Crystals that contain nickel: matching a target maximum zone-centre phonon frequency without LO shift

The task is to find which of 12 crystals that contain nickel has a maximum zone-centre phonon frequency without LO shift of 357 cm⁻¹, within 5 cm⁻¹. The maximum zone-centre phonon frequency without LO shift is calculated for one candidate at a time, with PET-OMat-S in UPET 0.3.1. Earlier calculations supply the mean nearest-neighbour distance. The table gives it for every candidate.

<table>
<tr><th>candidate</th><th>structure</th><th>mean nearest-neighbour distance (Å)</th></tr>
<tr><td>NiCu3Sb3As5</td><td>Pm</td><td>2.4849</td></tr>
<tr><td>NiPd2PtGe4</td><td>Pm</td><td>2.4718</td></tr>
<tr><td>Fe2Co2NiPt</td><td>Amm2</td><td>2.5282</td></tr>
<tr><td>NiCu2Pt</td><td>Cm</td><td>2.5661</td></tr>
<tr><td>Ti2TaNi6Pt3</td><td>Pmm2</td><td>2.6023</td></tr>
<tr><td>InNi2Cu</td><td>Amm2</td><td>2.5552</td></tr>
<tr><td>CoNi5Si2Ge</td><td>Amm2</td><td>2.3499</td></tr>
<tr><td>NiRu3Si8</td><td>Cmmm</td><td>2.4076</td></tr>
<tr><td>Ni3IrSi4</td><td>R3</td><td>2.3829</td></tr>
<tr><td>NiCu2Ag</td><td>R-3m</td><td>2.5383</td></tr>
<tr><td>NiCuSn3</td><td>P3m1</td><td>2.6950</td></tr>
<tr><td>Ni3Si</td><td>Cu3Au type</td><td>2.4748</td></tr>
</table>

The candidates are crystals that contain nickel. For such crystals that contain nickel, earlier results link a larger mean nearest-neighbour distance with a lower maximum zone-centre phonon frequency without LO shift in most cases. The choice relies on this link.

The search starts with CoNi5Si2Ge. The result is 396 cm⁻¹. The result is too high. Next comes NiRu3Si8, with a larger mean nearest-neighbour distance of 2.4076 Å. Its value is 355 cm⁻¹. This crystal is the one sought. The search ends.